Selecting from crystals of space group P6_3/mmc by density

The question is which of 11 crystals of space group P6_3/mmc has a density of 3.48 g/cm³, within 0.40 g/cm³. The density is calculated for one candidate at a time with revPBE in VASP.

For every candidate, the known mean atomic mass is given in the following table.

| candidate | mean atomic mass (u) |
|---|---|
| Li | 7 |
| Rh | 103 |
| Sr | 88 |
| B | 11 |
| Pd | 106 |
| Si | 28 |
| Mn | 55 |
| Te | 128 |
| Cd | 112 |
| Na3Bi | 69 |
| Sb | 122 |

The choice draws on earlier results for crystals of space group P6_3/mmc: those with a higher mean atomic mass mostly show a higher density.

The search opens with B, which gives 2.26 g/cm³. With the result too low, Si is chosen for its higher mean atomic mass of 28 u. It yields 2.26 g/cm³. Since the result is below the target, the next candidate has a higher mean atomic mass. The choice is Na3Bi (69 u), which gives 3.48 g/cm³. Here the search stops, since this crystal meets the target within the tolerance.